# Searching among point defects in crystals that contain selenium for a chosen maximum gap near the Fermi level

Here the search runs over 11 point defects in crystals that contain selenium: the aim is a maximum gap near the Fermi level of 0.83 eV, within 0.05 eV, and each candidate is calculated on its own with PBEsol in the unnamed code. The distance to the site's neighbours of every candidate is known from earlier calculations and is listed here.

```
candidate    crystal structure                             defect  mean distance to neighbours (Å)
Al3CuP2Se2               P-4m2          S-doped, cell of 32 atoms                           2.4255
ZnCd4Te4Se               I-4m2         In-doped, cell of 50 atoms                           2.8565
Sn2Pb4Te5Se               P3m1         Ge-doped, cell of 36 atoms                           3.0488
GeSe                         –  Cu-doped, sheet, cell of 32 atoms                           2.3654
Cu2ZnSnSe4                 I-4         Lu-doped, cell of 32 atoms                           2.6493
Sc2GeTe2Se2               Imm2         Li-doped, cell of 35 atoms                           2.8303
ZnCu2SiSe4                 I-4         Au-doped, cell of 32 atoms                           2.5298
Cs2NbCuSe4                Fddd                             25% Zn                           2.4367
Na4SeSO8                  F222          N-doped, cell of 28 atoms                           1.7296
Bi2SeO2                 I4/mmm                           7.69% Te                           3.5521
InAg2BSe4                  I-4         Tl-doped, cell of 32 atoms                           2.6852
```

Looking at earlier results for point defects in crystals that contain selenium, a larger distance to the site's neighbours generally comes with a smaller maximum gap near the Fermi level. This trend, limited to point defects in crystals that contain selenium, shapes the search. First up is S-doped Al3CuP2Se2: its maximum gap near the Fermi level comes out at 0.65 eV. Since the value is below the target, a crystal with a smaller distance to the site's neighbours comes next. Cu-doped GeSe, whose distance to the site's neighbours is 2.3654 Å, yields 0.80 eV. This is the crystal being sought, so the search ends here.